**Target volume per atom for Mn3Si (Pm-3n): a search over pressure**

Using PBEsol in the unnamed plane-wave code, I look for the pressure at which Mn3Si (Pm-3n) reaches a volume per atom of 10.607 Å³, within 0.010 Å³. I can run calculations only at the following settings: 0, 2, 4, 6 and 8 GPa.

Run one, at 6 GPa: 10.386 Å³. Result so far: too low. It is known that pressure lowers the volume per atom, which points to 2 GPa. That run gives 10.532 Å³.

A straight line through the last two runs reaches the target at about −0.1 GPa. The nearest available setting is 0 GPa, which gives 10.609 Å³. That is within the tolerance, so the search ends here.

All runs from this brief appear below in the order in which they were made.

```
pressure (GPa)	volume per atom (Å³)
6	10.386
2	10.532
0	10.609
```